We want to find the strain along [110] under uniaxial stress at which Hf3TiO8 (I-42m) has a transverse strain of -0.883 %, allowing 0.100 % either way. Each run is a calculation with PET-MAD-S 1.6 in UPET. Runs are available at -2.4, -1.2, +1.2 and +2.4 % and at no other settings.

Our starting point is -2.4 %, which gives 1.138 %. A value that is too high can be corrected with some basic physics: a crystal that is stretched in one direction usually shrinks across it. So we move to +1.2 %. This gives -0.566 %. From a linear estimate through the last two runs we get about +1.9 %, so we run at the nearest available setting, +2.4 %. It gives -1.059 %. None of the available settings gives a result within the tolerance. The target of -0.883 % falls between the results for +1.2 % and +2.4 %, which are neighbours. The closest is +2.4 %, with -1.059 %. Linear interpolation between the two results suggests the target would be met at about +2.0 %.